I wanted to know at which pressure the minimum direct gap of CaClF (P4/nmm) would come to 5.128 eV, within 0.010 eV. This was worked out with LDA calculations in Quantum ESPRESSO 7.5. Before these calculations, all structures had been relaxed with PBEsol. Calculations could be done only for the settings 0, 2.5, 5 and 10 GPa, and no values between or beyond these were available.

The first run, at 2.5 GPa, gave 5.307 eV. The value was above the target. Since one run could not show the direction, a second run was made at 10 GPa, which gave 5.129 eV. Since this lay within the tolerance, no further runs were needed, and two runs had been made in total.